Crystals that contain silicon screened for a target elastic constant C44

Which of 9 crystals that contain silicon has an elastic constant C44 of 56.1 GPa, to within 2.0 GPa? Candidates are calculated one after another with SevenNet-0 in SevenNet 0.13.0. The table below shows the volume per atom of each candidate, as obtained in earlier calculations.

| candidate | structure | volume per atom (Å³) |
|---|---|---|
| PdPtSi | half-Heusler | 15.7 |
| ZnSiSb2 | P3m1 | 28.5 |
| ZrCo2Si6 | I4/mmm | 15.0 |
| HfVCoSi2 | I-4m2 | 14.4 |
| La2NiSiO6 | P4/mmm | 11.3 |
| SrCa6Si | P4/mmm | 36.5 |
| SiGe4SnN8 | R3m | 10.5 |
| TiCoNiSi6 | P3m1 | 14.2 |
| CoPdW8Si2 | P422 | 14.9 |

Earlier results for crystals that contain silicon show that those with a larger volume per atom mostly have a lower elastic constant C44. This trend guides the choice of the next candidate. ZnSiSb2 is taken as the starting candidate, and its elastic constant C44 is found to be 8.1 GPa. With the value too low, CoPdW8Si2 is chosen next for its smaller volume per atom of 14.9 Å³. The calculation returns 69.4 GPa. A linear estimate from the two most recent results places the target near a volume per atom of 17.9 Å³. The closest remaining candidate is PdPtSi (15.7 Å³), which yields 43.3 GPa. Too low. The search turns to ZrCo2Si6, whose volume per atom of 15.0 Å³ is smaller, and finds 54.2 GPa. This is close enough to the target of 56.1 GPa, and the search concludes with this crystal after four runs.